## Finding the share of Ag replaced by Na at which LiAg3O2 (Ibam) reaches a target mean nearest-neighbour distance

The task is to tune the share of Ag replaced by Na for LiAg3O2 (Ibam) until its mean nearest-neighbour distance is 2.1646 Å, give or take 0.0030 Å. Each run is a PBE calculation in the unnamed code. Runs are possible only at 0, 33.3, 66.7, 83.3 and 100 %.

At 0 %, the first run gives 2.0993 Å. As the first run was made at an end of the range and fell short, there is just one direction left to explore. Trying 33.3 % gives 2.1105 Å. The direction is right, so we keep going. At 66.7 %, the result is 2.1225 Å. That moved toward the target but did not reach it. We continue to 83.3 %, which gives 2.1451 Å. A straight line through the last two runs reaches the target at about 98 %. The nearest available setting is 100 %. It gives 2.1646 Å. That is close enough to 2.1646 Å. We stop here.